At what pressure is the volume per atom of TiWO5 (I4mm) equal to 16.8 Å³, within 0.1 Å³? We answer with PBEsol runs in Quantum ESPRESSO. We may compute the crystal at 0, 4, 8, 12 and 16 GPa and at no other setting.

A first run at 0 GPa yields 17.2 Å³. So far the result is too high, and pressure lowers the volume per atom. This points to 8 GPa, which gives 16.3 Å³.

A straight line through the last two runs reaches the target at about 3.6 GPa. The nearest available setting is 4 GPa, which gives 16.7 Å³. Close enough to 16.8 Å³, within the tolerance. Done.